The task is to find the pressure for which the lattice parameter a of Zn4TeS3 (Cm) equals 14.19 Å, allowing 0.02 Å. Runs are done with PBE+D3(BJ) in CP2K 2026.2. Calculations are limited to the settings 0, 4, 6 and 8 GPa.

Began at 0 GPa and got 14.61 Å. 6 GPa next, because the value is too high and pressure usually shortens the lattice parameters. Result: 14.27 Å. A straight line through the last two runs reaches the target at about 7.4 GPa. Nearest available setting is 8 GPa, which gives 14.18 Å. This is close enough to 14.19 Å, so the search ends here, after three runs.